**Finding the biaxial strain in the (001) plane that gives ZnCd2WN4 (Pc) its wanted mean nearest-neighbour distance**

The aim is to find the biaxial strain in the (001) plane at which ZnCd2WN4 (Pc) attains a mean nearest-neighbour distance of 1.989 Å, to within 0.001 Å. Calculations with r2SCAN in VASP provide the answer. We restrict the runs to -1.5, -0.75, 0, +0.75 and +1.5 %, and no intermediate settings are computed.

The first run, at +0.75 %, gives 1.994 Å. The search now has a value that is too high. Because stretching a crystal usually moves its atoms apart, it turns to 0 %, and this run produces 1.991 Å. A linear estimate places the target at about -0.50 %. Taking the nearest available setting, -0.75 %, we obtain 1.988 Å. This meets the target of 1.989 Å within the tolerance, so no further runs are needed.